What we set out to find was the share of F replaced by Cl that brought the band gap of Cs2PtF6 (Fm-3m) to 2.395 eV within 0.040 eV, using PBEsol calculations in the unnamed code. Only the settings 0, 16.7, 50, 83.3 and 100 % are admissible for the calculations.

The first run, at 100 %, gave 1.951 eV. That first run, at the outermost setting, gave a value that was too low. Nothing lay past it, so we went the other way to 50 %, and the result was 2.009 eV. That step went the right way but not far enough, so we went further, to 16.7 %. It gave 2.422 eV. So 16.7 % did it, with 2.422 eV.